Here's a search for the share of As replaced by Sb at which Ga2In3As2P3 (Cm) has a lattice parameter a of 7.110 Å (tolerance 0.010 Å). All runs are PET-MAD-S 1.6, done in UPET. Keep in mind that runs are only possible at 0, 25, 50, 75 and 100 %, so the answer has to be one of those settings.

At 75 %, the first calculation comes out at 7.280 Å. Too high. With only one point it isn't clear which way to move, so I tried 100 % next and got 7.317 Å.

Wrong direction. Going to the other side, at 50 %, gives 7.223 Å. The value moved towards the target without reaching it, so 0 %, further along, is next. It comes out at 7.113 Å. Good enough, as it's inside the tolerance, and the search ends there.